We vary the biaxial strain in the (0001) plane for AlBPN (P-6m2). The goal is a density of 2.500 g/cm³, within 0.007 g/cm³. The calculations use PBE+D3(BJ) in VASP. Only a fixed set of settings is available. These are -2.4, -1.6, -0.8 and 0 %.

The first setting tried is -2.4 %. It yields 2.561 g/cm³. Our value is too high. It is known that stretching a crystal usually lowers its density. This points to -0.8 % as the next setting. With -0.8 %, the value is 2.487 g/cm³.

The runs at -2.4 % and -0.8 % bracket the target. We try -1.6 %, which lies between them. The result is 2.524 g/cm³. The settings -1.6 % and -0.8 % sit next to each other, and 2.500 g/cm³ lies between their results. The tolerance is not met by either. The nearest result is 2.487 g/cm³, from -0.8 %. A straight line through both results crosses 2.500 g/cm³ at about -1.08 %.